## Locating the strain along [010] under uniaxial stress that yields a desired effective electron mass for La2LuAlO6 (C2/m)

The aim is an effective electron mass of 1.138 mₑ (tolerance 0.005 mₑ) for La2LuAlO6 (C2/m), to be reached by varying the strain along [010] under uniaxial stress. Calculations use r2SCAN in VASP. No setting other than -3.6, -2.4, -1.2 and 0 % can be sampled.

Starting from -3.6 %, the calculation gives 1.152 mₑ. The opening run at the edge of the range produced a value that is too high. With one side excluded, the search continues at -2.4 %, which yields 1.138 mₑ. This value falls inside the tolerance, which concludes the search.